At which shear strain between [1-100] and [0001] does the band gap of LaYAl2O6 (R32) reach 4.086 eV, within 0.030 eV? Calculations with PBE in Quantum ESPRESSO are used to find it. No settings other than 0, +1.8, +3.6 and +5.4 % can be run.

The first run, at +3.6 %, gives 4.027 eV. Since one run cannot show the direction, and the value is below the target, the next run is at +5.4 %. It yields 3.901 eV.

The direction was wrong. Going to the other side, at 0 %, gives 4.595 eV. Next is +1.8 %, between 0 % and +3.6 %, whose results enclose the target. It gives 4.166 eV. The target, 4.086 eV, lies between the results for +1.8 % and +3.6 %, which are adjacent settings. Both miss the tolerance. Closest: +3.6 % (4.027 eV). A straight line between the two points gives about +2.8 %.